The task was to determine the strain along [001] under uniaxial stress that brings the uniaxial stress of CaFe2O4 (Cmcm) to 2.081 GPa within 0.400 GPa. I used PBEsol in GPAW for this. Please keep in mind that the runs are restricted to -2, -1, +1 and +2 %.

The calculation at -1 %, the first of the series, gave -1.789 GPa. With the result too low, I relied on the fact that more stretching needs more tensile stress. That points towards +1 %, which gave 1.932 GPa. With 1.932 GPa at +1 %, the target of 2.081 GPa is met, after two runs.